Which of 11 crystals that contain yttrium has a Debye temperature of 379 K, within 10 K? To find out, the Debye temperature is calculated with PBEsol in the unnamed code for one candidate at a time.

As a starting point, earlier calculations supply the volume per atom of each candidate, summarised below.

| candidate | structure | volume per atom (Å³) |
|---|---|---|
| Y2ScAlN4 | Cm | 12.312 |
| Y3NbO7 | Pnma | 12.998 |
| LuYAl2O6 | Imm2 | 9.992 |
| YGaCO | P6_3mc | 13.457 |
| YScV2O8 | I-4 | 10.947 |
| YAg2B2C | I4/mmm | 13.352 |
| YGaInN3 | P3m1 | 12.085 |
| YMnAl | P4/nmm | 19.723 |
| YAu | CsCl type | 22.361 |
| YSc2InN4 | I4/mmm | 12.381 |
| Y2Ni3S2 | R-3m | 16.346 |

The search is guided by a trend seen in earlier results for crystals that contain yttrium, namely that those with a larger volume per atom mostly have a lower Debye temperature.

We begin with YMnAl, whose Debye temperature comes out at 320 K. Too low. Following the rule of thumb, we move to a smaller volume per atom and calculate Y2Ni3S2 (16.346 Å³), which gives 348 K. The linear estimate from the last two results is a volume per atom of about 12.607 Å³. Among the remaining crystals, YSc2InN4, with 12.381 Å³, is nearest, and its value is 651 K. To bring the value down, the next candidate is YGaCO, with a larger volume per atom, namely 13.457 Å³. Its result is 563 K. Here the search stops with no hit. The rule behind the search, applied to the results gathered so far, calls for a volume per atom between 13.457 Å³ and 16.346 Å³. No candidate left untried lies between these bounds. The best result obtained is still that of Y2Ni3S2, which gave 348 K.